For TiSe2 (CdI2 type), we want the biaxial strain in the (0001) plane at which its mean nearest-neighbour distance equals 2.526 Å within 0.001 Å. Runs with PBE+D3(BJ) in VASP settle this. The settings available for the runs were -2.4, -1.6, -0.8 and 0 %, and no others.

Our first run is at 0 %, and it comes out at 2.541 Å.

The value so far is too high. Since stretching a crystal usually moves its atoms apart, the next setting should lie on the side that corrects this, so we try −0.8 %, which gives 2.536 Å.

A straight line through the last two runs reaches the target at about −2.40 %. The nearest available setting is −2.4 %, which gives 2.526 Å.

That meets the target: at −2.4 % the value is 2.526 Å, after three runs in total.